## The volume per atom across crystals of space group Cm and the search for a desired value

Calculations with VASP 6.6.1, using PBE+U, are performed candidate by candidate in order to find which of 15 crystals of space group Cm has a volume per atom of 24.0 Å³, within 0.4 Å³.

Each candidate's mean atomic mass is known from the outset and appears in the table that follows.

\begin{tabular}{lr}
\hline
candidate & mean atomic mass (u) \\
\hline
Ba3V2AlO9 & 45.7 \\
Li5VO4F & 15.3 \\
V5Bi3O14 & 50.3 \\
Rb2Fe2Ge2O7 & 41.5 \\
Ni4B3BiO10 & 35.3 \\
Rb6Fe2O5 & 54.2 \\
Mn5Ni2BiO12 & 39.7 \\
Mn7SbO12 & 34.9 \\
RbTi3FeO8 & 31.8 \\
Ca4VCr2O10 & 28.0 \\
Na2V6O15 & 25.7 \\
Fe11AgO17 & 34.3 \\
La3Eu3Al22 & 52.4 \\
MgZn8NiO10 & 38.3 \\
K3Ti7CoO17 & 28.0 \\
\hline
\end{tabular}

Which candidate to try is decided with reference to crystals of space group Cm, for which earlier work shows that a higher mean atomic mass is mostly accompanied by a larger volume per atom.

We begin with Mn7SbO12, which gives 11.0 Å³. As the result falls short of the target, the next candidate should have a higher mean atomic mass. Rb6Fe2O5, with 54.2 u, yields 23.8 Å³. After two runs, Rb6Fe2O5 is found to meet the target of 24.0 Å³, with 23.8 Å³.